## Screening crystals that contain tungsten for a target formation energy

Out of 9 crystals that contain tungsten, I wanted one whose formation energy came to -2.02 eV/atom within 0.03 eV/atom. I ran PBE+D3(BJ) calculations in VASP, one candidate after another. The volume per atom of each candidate was already known from earlier calculations:

| candidate | structure | volume per atom (Å³) |
|---|---|---|
| WMo2Se2S4 | Cm | 18.104 |
| WSnSe4 | P-6m2 | 22.328 |
| VWMo2S8 | P3m1 | 17.097 |
| Nb2W2TeSe2S5 | Pm | 19.634 |
| Re2W2SeS7 | P3m1 | 17.417 |
| TaWTe2Se2 | P-6m2 | 22.466 |
| W4Te3S5 | Pm | 19.970 |
| WMoTe4 | P2_1/m | 24.439 |
| NbWMo2O8 | P1 | 11.639 |

Earlier results for crystals that contain tungsten showed that those with a larger volume per atom mostly had a higher formation energy, so I used that to guide the choice.

First I calculated Re2W2SeS7. Its formation energy was -0.63 eV/atom. Too high, so I moved to a smaller volume per atom and tried NbWMo2O8, whose volume per atom is 11.639 Å³. The result was -2.01 eV/atom. The result was within the tolerance, so the search among the crystals ended here after two runs.